**Which of the crystals that contain carbon has the elastic constant C12 we are after?**

This example shows how to search 9 crystals that contain carbon for an elastic constant C12 of 134.1 GPa, to within 4.0 GPa, by calculating the elastic constant C12 of one candidate at a time with MACE-MPA-0 in MACE.

The table below lists the formation energy of each candidate, taken from earlier calculations.

| candidate | structure | formation energy (eV/atom) |
|---|---|---|
| NbC | zinc blende | 0.01 |
| TaCr4CN4 | P3m1 | -0.41 |
| Si5Ge5C2 | P3m1 | 0.31 |
| TiCrC2 | P4/mmm | -0.40 |
| HfSi4Ge2C3 | P3m1 | -0.04 |
| GeC | wurtzite | 0.38 |
| Nb2MoCN2 | I4/mmm | -0.60 |
| Ga4C3 | R-3m | 0.53 |
| RuMoSiC | P3m1 | -0.09 |

Earlier results for crystals that contain carbon show that those with a higher formation energy mostly have a lower elastic constant C12. We use this to guide our choice.

First, Si5Ge5C2: the calculation gives 61.1 GPa. That is too low, so we pick a crystal with a lower formation energy: RuMoSiC, whose formation energy is -0.09 eV/atom. It gives 149.5 GPa. A linear estimate from the last two results suggests a formation energy of about -0.02 eV/atom. Among those left, HfSi4Ge2C3 is nearest at -0.04 eV/atom. Its result is 122.7 GPa. It is worth pausing to see why we stop here. The guiding rule, together with what we have calculated, tells us that formation energy ought to lie between -0.09 eV/atom and -0.04 eV/atom. When we check the remaining candidates, none of them does. The best result we obtained was for HfSi4Ge2C3, at 122.7 GPa, after three runs in all.